# The biaxial strain in the (0001) plane at which MgZrGe2O5 (P3m1) reaches a given effective hole mass

Task: find the biaxial strain in the (0001) plane at which MgZrGe2O5 (P3m1) has an effective hole mass of 4.26 mₑ, within 0.02 mₑ. The runs use r2SCAN+rVV10 in the unnamed plane-wave code. The available settings are -0.75, 0, +0.75 and +1.5 %, and no others.

The first run is at +0.75 %. It gives 4.16 mₑ. The result is too low. To find which way to go, the next run is at -0.75 %. It gives 4.38 mₑ.

A linear estimate from the last two runs gives about +0.07 %. The closest setting we can use is 0 %. The result is 4.27 mₑ. That is close enough. The search took three runs.